**Search among crystals that contain tantalum for a target longitudinal speed of sound**

The longitudinal speed of sound of 16 crystals that contain tantalum is calculated one by one with PET-OMAD-S in UPET 0.3.1 until one comes to 5.38 km/s within 0.10 km/s.

Earlier calculations provide the mean nearest-neighbour distance for all candidates, as shown here.

| candidate | structure | mean nearest-neighbour distance (Å) |
|---|---|---|
| Ta6SnSb | Pm-3 | 2.6982 |
| Hf2Ta2NbC5 | Imm2 | 2.2313 |
| ZrTaSi | Fmmm | 2.6644 |
| Ta3Nb | P2/m | 2.8277 |
| HfTaNbC3 | Imm2 | 2.2314 |
| TaB | rock salt | 2.2844 |
| TaRh3 | Cu3Au type | 2.7176 |
| TaWMoN3 | P3m1 | 2.1718 |
| Ta3NbP4 | C2 | 2.5111 |
| TaVN2 | P-6 | 2.0026 |
| TaV5CN5 | P3m1 | 2.0387 |
| Ta2NbCN2 | P-6m2 | 2.2174 |
| Ta3W3C5 | Cm | 2.1614 |
| TaNbW2O8 | Cmm2 | 1.9916 |
| Ta3Si5C8 | P-4 | 1.9365 |
| Ta2VC3 | Immm | 2.1527 |

Within crystals that contain tantalum, earlier data link a larger mean nearest-neighbour distance with a lower longitudinal speed of sound in most cases. This guides the choice, and the rule is not applied beyond crystals that contain tantalum. First candidate: Ta2VC3, giving 6.52 km/s. This is too high, so a crystal with a larger mean nearest-neighbour distance is next: Ta3NbP4, with 2.5111 Å. It gives 5.74 km/s. The last two results, joined by a straight line, point to a mean nearest-neighbour distance of about 2.6765 Å. Of the remaining crystals, ZrTaSi (2.6644 Å) is nearest, with 5.32 km/s. This matches the target of 5.38 km/s within the tolerance, so the crystal is the one looked for.